Calculations with GFN1-xTB in tblite locate the biaxial strain in the (0001) plane at which the mean nearest-neighbour distance of WMoSe4 (P-6m2) comes to 2.5546 Å, accepting a deviation of 0.0006 Å. We compute this quantity only at 0, +0.5, +1 and +1.5 %.

A first calculation at +1.5 % gives 2.5589 Å. So far the value is too high. The known trend that stretching a crystal usually moves its atoms apart points toward +0.5 %, and the run there produces 2.5511 Å. A straight line through the last two runs reaches the target at about +0.95 %. The nearest available setting, +1 %, gives 2.5549 Å. With this value inside the tolerance around the target of 2.5546 Å, the search concludes.